The aim is a mean nearest-neighbour distance of 2.3667 Å (tolerance 0.0008 Å) for Si6Ge (R3m), to be reached by varying the shear strain between [11-20] and [1-100]. Calculations use SevenNet-0 in SevenNet 0.13.0. The accessible settings are restricted to 0, +1.5, +3 and +4.5 %.

A first calculation at 0 % returns 2.3735 Å.

The first run used a setting at one end of the available range and gave a value above the target, so only settings on one side remain. The next run, at +3 %, gives 2.3692 Å.

A straight line through the last two runs reaches the target at about +4.7 %. The nearest available setting, +4.5 %, gives 2.3652 Å.

The target of 2.3667 Å is bracketed by the neighbouring settings +3 % and +4.5 %, and no setting lies in between. Of the two, +4.5 % comes closer with 2.3652 Å, still outside the tolerance. Linear interpolation suggests about +3.9 %.

The runs, in the order carried out, are collected in the following table.

| strain (%) | mean nearest-neighbour distance (Å) |
|---|---|
| 0 | 2.3735 |
| 3 | 2.3692 |
| 4.5 | 2.3652 |